## A search over crystals of three elements for a given minimum direct gap

Which of the 14 crystals of three elements reaches a minimum direct gap of 1.613 eV, within 0.100 eV? The candidates are calculated in turn with PBE, using GPAW. The calculations use structures that had previously been relaxed with PBEsol. The mean atomic mass is already known for each candidate and is listed below.

| candidate | structure | mean atomic mass (u) |
|---|---|---|
| CdTiO3 | R3c | 41.65 |
| HfSi3O8 | P2/m | 32.56 |
| Zr3TiO8 | I-42m | 37.46 |
| ZrSiO4 | F-43m | 30.55 |
| Mg4Ga2O7 | P6_3/mmc | 26.82 |
| TaNO | C2/m | 70.32 |
| ZrTiO4 | P-4m2 | 33.85 |
| Ba2PbO4 | Pbam | 77.98 |
| GeSn3O8 | R-3 | 46.40 |
| ScGaO3 | P6_3/mmc | 32.54 |
| Pb6Te5Se | P2/m | 163.35 |
| Sc2InN3 | C2/m | 41.13 |
| HfGe2N4 | Pm | 54.25 |
| ZnBeS2 | R3m | 34.63 |

For crystals of three elements, earlier results indicate that a higher mean atomic mass mostly goes with a smaller minimum direct gap, and the choice of candidates is guided by this.

1. For HfGe2N4, taken first, the result is 1.734 eV.
2. Too high. We move to a higher mean atomic mass and take TaNO, whose mean atomic mass is 70.32 u. The result is 2.483 eV.
3. The calculation for TaNO does not follow the rule of thumb, since it moved away from the target. The mean atomic mass alone is therefore not decisive, and the search continues. Since the value lies above the target, Ba2PbO4 follows, with its higher mean atomic mass of 77.98 u. It yields 1.688 eV.

Since this is within the tolerance, this crystal is the one that was looked for.